We look for the share of Sr replaced by Li at which the density of states near the Fermi level of Sr (bcc) reaches 1.055 states/eV per atom within 0.040 states/eV per atom, and answer this with r2SCAN calculations in Quantum ESPRESSO. Before these calculations, the crystal structures are relaxed with PBEsol. Calculations are possible at 0, 25, 50, 75 and 100 % and at no intermediate or further settings.

Our first run uses 0 % and returns 1.267 states/eV per atom. A first result above the target at the outermost setting leaves only one direction open. The search therefore turns to 25 % and finds 1.059 states/eV per atom. This lies within the tolerance of the target, so the search ends.